The question here is what biaxial strain in the (110) plane brings the minimum optical phonon frequency of TiH2 (I4/mmm) to 1140.19 cm⁻¹, to within 0.50 cm⁻¹. Calculations with PBEsol in Quantum ESPRESSO answer it. Calculations were possible at -1, -0.5, 0, +0.5 and +1 %, and at no other settings.

Starting point 0 %, result 1144.75 cm⁻¹. That's too high, and one run doesn't show which way to go, so the next is at −1 %. It gives 1146.82 cm⁻¹. The result got worse, so the next run is on the other side, at +0.5 %, with 1140.06 cm⁻¹. This one is inside the tolerance, and the search ends with three runs. For exactly 1140.19 cm⁻¹, interpolation between the runs gives roughly +0.486 %.